Which of 9 crystals of two elements has a Fermi velocity of 3.144 ×10⁵ m/s, to within 0.200 ×10⁵ m/s? We calculate the Fermi velocity with PBE in GPAW, one candidate at a time. Before these calculations, the structures were relaxed using rev-vdW-DF2, which is not the method used for the values here.

As a guide, the following table lists the mean atomic mass of each candidate, which is known beforehand.

| candidate | structure | mean atomic mass (u) |
|---|---|---|
| FeCl2 | CdI2 type | 42 |
| FeCl2 | fluorite | 42 |
| CoTe2 | CdI2 type | 105 |
| FeS | P4/nmm | 44 |
| FeCl2 | P-3m1 | 42 |
| PtTe | R-3m | 161 |
| GeSe2 | CdI2 type | 77 |
| FeCl2 | R-3m | 42 |
| CuBr2 | CdI2 type | 74 |

Among crystals of two elements, a higher mean atomic mass has mostly gone together with a higher Fermi velocity in earlier results, and we use this to choose.

The first candidate is CoTe2, with a Fermi velocity of 5.244 ×10⁵ m/s. The value exceeds the target, so we turn to a crystal with a lower mean atomic mass. For CuBr2, at 74 u, the result is 1.468 ×10⁵ m/s. Fitting a straight line to the last two results gives a mean atomic mass of about 88 u for the target. The best match left is GeSe2, with 77 u, and it gives 3.222 ×10⁵ m/s. This result is within the tolerance of the target value, so the search stops, having needed three runs.